## Lattice parameter c of LuYN2 (P-3m1) as a function of pressure

The question is which pressure brings the lattice parameter c of LuYN2 (P-3m1) to 16.18 Å, within 0.02 Å. It is answered by PBEsol calculations carried out with GPAW 26.7.0. Runs are available at 0, 4, 8, 12 and 16 GPa and at no intermediate or further settings.

The run at 0 GPa is the first and gives 16.55 Å.

It is known that pressure usually shortens the lattice parameters. With the current value too high, this points to 4 GPa as the next setting. The run gave 16.43 Å.

Drawing a straight line through the last two points puts the target near 12.3 GPa. The run at 12 GPa, the nearest available setting, gives 16.23 Å.

The direction was right, but a larger step is needed. At 16 GPa, the result is 16.14 Å.

Since 12 GPa and 16 GPa are neighbours and their results bracket 16.18 Å without either falling within the tolerance, no setting satisfies the search. The nearest result, 16.14 Å, belongs to 16 GPa. By linear interpolation the target would be reached at about 14.2 GPa.